Quantum ESPRESSO 7.5 calculations with PBEsol guide the search. The target is a mean nearest-neighbour distance of 1.9133 Å for GaAlN2 (Cm), within 0.0010 Å. We vary the biaxial strain in the (100) plane. We restrict the search to the settings we can compute, which are -0.75, 0, +0.75 and +1.5 %.

The first run, at -0.75 %, gives 1.8966 Å. Physics points the way here: stretching a crystal usually moves its atoms apart. With the value too low, we pick 0 %. The result is 1.9052 Å. We draw a straight line through the last two results. It hits the target near +0.71 %. We run at +0.75 %, the closest setting, and get 1.9135 Å. That is close enough to 1.9133 Å, and we stop here after three runs.